# Search for the strain along [111] under uniaxial stress that gives Si (diamond) a target volume per atom

The question is at which strain along [111] under uniaxial stress the volume per atom of Si (diamond) reaches 20.24 Å³, within 0.02 Å³. Calculations with SCC-DFTB in DFTB+ answer it. Calculations can be performed at -0.8, 0, +0.8 and +1.6 % and at no other setting.

Run 1: 0 %. Result: 20.34 Å³.

The last result was too high. It follows from physics that stretching a crystal usually gives it more volume. The search accordingly proceeds to −0.8 %. The run gives 20.24 Å³.

The condition is fulfilled. No further runs are needed.